Here the task is to find, among 12 crystals that contain selenium, a crystal whose minimum direct gap is 5.1 eV, with a tolerance of 0.1 eV. Each candidate is calculated separately with G0W0@PBE, running VASP. The geometries used here come from an earlier relaxation with PBEsol, which is a different method.

For every candidate the mean atomic mass is known in advance, as the following table shows.

```json
[
  {"candidate": "CuSbSeO", "structure": "R3m", "mean atomic mass (u)": 70.07},
  {"candidate": "Mg3HgSe4", "structure": "P-43m", "mean atomic mass (u)": 73.67},
  {"candidate": "Na2Li2TeSe", "structure": "R3m", "mean atomic mass (u)": 44.41},
  {"candidate": "Mg2SeS", "structure": "P3m1", "mean atomic mass (u)": 39.91},
  {"candidate": "Mg2ScSe3F", "structure": "P-6m2", "mean atomic mass (u)": 49.93},
  {"candidate": "GePbSeS", "structure": "R3m", "mean atomic mass (u)": 97.72},
  {"candidate": "Li2Se", "structure": "antifluorite", "mean atomic mass (u)": 30.95},
  {"candidate": "CaSe", "structure": "rock salt", "mean atomic mass (u)": 59.52},
  {"candidate": "MgScSe2I", "structure": "I-4m2", "mean atomic mass (u)": 70.82},
  {"candidate": "Mg2SeS", "structure": "P4/mmm", "mean atomic mass (u)": 39.91},
  {"candidate": "SrLi4Se2I2", "structure": "P4/mmm", "mean atomic mass (u)": 58.57},
  {"candidate": "HgPbSe2", "structure": "P3m1", "mean atomic mass (u)": 141.43}
]
```

Within crystals that contain selenium, earlier results point to a trend: the mean atomic mass and the minimum direct gap mostly move in opposite directions. I choose the next candidate with this in mind.

I start with Mg3HgSe4, whose minimum direct gap comes out at 2.4 eV.

The result is too low. The next candidate should have a lower mean atomic mass, so I take Mg2SeS (P3m1), with 39.91 u, and obtain 4.4 eV.

Too low, then. I move to Li2Se, whose mean atomic mass is lower at 30.95 u, and get 5.1 eV.

The result lies within the tolerance of the target, which makes this the crystal I wanted.